Of 13 crystals of four elements, the one whose band gap equals 2.4 eV to within 0.1 eV is to be identified. Calculations are done singly, with WC using GPAW 26.7.0. The geometries were not relaxed in these calculations but taken from an earlier relaxation with r2SCAN.

The following table gives the known mean atomic mass of each candidate.

| candidate | structure | mean atomic mass (u) |
|---|---|---|
| TiTaAlC | P-6m2 | 67 |
| K2TeBrF6 | Fm-3m | 40 |
| Ga3In3AsP5 | P3m1 | 65 |
| SiGeSn2O8 | C2/m | 39 |
| Pb2CBr2O3 | P4/mbm | 79 |
| Si2GeSnO8 | P3 | 31 |
| ZnSnAsP | Cc | 72 |
| YScInN3 | Imm2 | 48 |
| Cu3AuPd2Sn6 | R3 | 109 |
| ScZn4AlO7 | P6_3/mmc | 34 |
| KScTi2O6 | Amm2 | 28 |
| TiNbMoSi6 | P2 | 45 |
| GeBi2Te2S2 | Imm2 | 116 |

In earlier work on crystals of four elements, crystals with a higher mean atomic mass have mostly shown a smaller band gap. The next candidate is chosen with this in mind. Starting with Ga3In3AsP5, the result was 0.5 eV. Too low. Following the rule of thumb, KScTi2O6 was chosen next for its lower mean atomic mass of 28 u, and it gave 2.4 eV. This identifies the crystal in question, and no further candidates were examined.